## Picking one crystal from crystals of two elements by its mean nearest-neighbour distance

The question is which of 13 crystals of two elements reaches a mean nearest-neighbour distance of 3.35 Å, within 0.03 Å. Candidates are calculated one after another using r2SCAN+rVV10 in VASP 6.6.1.

For guidance, the known mean atomic mass of all candidates:

| candidate | mean atomic mass (u) |
|---|---|
| PdS2 (Pa-3) | 57 |
| FeCo (CsCl type) | 57 |
| PdSn4 (Ccce) | 116 |
| Zr3C2 (R-3m) | 60 |
| ScN (rock salt) | 29 |
| NaF (P6_3/mmc) | 21 |
| YTl3 (Cu3Au type) | 176 |
| ZrO2 (P4_2/nmc) | 41 |
| Ti3C2 (R-3m) | 34 |
| CuO (P4/nmm) | 40 |
| WMo2 (CdI2 type) | 125 |
| BeS (zinc blende) | 21 |
| HgS (rock salt) | 116 |

For crystals of two elements, earlier calculations found a larger mean nearest-neighbour distance mostly where the mean atomic mass is higher. The next candidate is picked on that basis.

A first calculation for BeS gives 2.11 Å.

That is below the target, so the next candidate should have a higher mean atomic mass: WMo2, whose mean atomic mass is 125 u. It gives 2.73 Å.

To raise the result, the next crystal has a higher mean atomic mass: YTl3, at 176 u. Its calculation gives 3.33 Å.

Close enough to 3.35 Å, so this crystal is the one looked for.